### Picking a crystal by its maximum atomic spin moment from among crystals with the Heusler structure that contain gold

Using PBEsol in VASP, I searched 9 crystals with the Heusler structure that contain gold for a maximum atomic spin moment of 2.261 μB, within 0.200 μB, one calculation at a time. Before choosing, it helps to look at the mean nearest-neighbour distance of the candidates, which earlier calculations have already supplied. The table below gathers them.

```
candidate  mean nearest-neighbour distance (Å)
GaFe2Au                                  2.589
CoAu2Sn                                  2.786
MnAlAu2                                  2.725
TmInAu2                                  2.978
Eu2AuPt                                  3.096
TbInAu2                                  2.987
Eu2AuGe                                  3.155
MnAu2Sn                                  2.856
PrCdAu2                                  3.024
```

In earlier results for crystals with the Heusler structure that contain gold, a larger mean nearest-neighbour distance is mostly paired with a larger maximum atomic spin moment. I used that pattern to decide which candidate to try.

The search opens with TbInAu2, whose maximum atomic spin moment turns out to be 5.747 μB. That is too high, so next comes a crystal with a smaller mean nearest-neighbour distance: MnAlAu2, with 2.725 Å. It gives 3.700 μB. Since the value is too high, I chose GaFe2Au, with a mean nearest-neighbour distance of 2.589 Å, which is smaller. The result is 2.283 μB. This crystal fits the target of 2.261 μB, and I stopped there after three runs.